Solving for the biaxial strain in the (10-10) plane at which GaAs (wurtzite) reaches a target strain normal to the plane

The question is at which biaxial strain in the (10-10) plane the strain normal to the plane of GaAs (wurtzite) reaches −1.21 %. A tolerance of 0.10 % is allowed. Calculations with PBEsol in GPAW answer it. We can run the calculation at -2, -1, +1 and +2 %, and at no other setting.

First run: at −1 %, the value is 0.62 %. The value so far is too high. We know that a crystal that is stretched in a plane usually gets thinner across it. The next setting is therefore +2 %. It gives −1.14 %. This is close enough. The search is complete after two runs.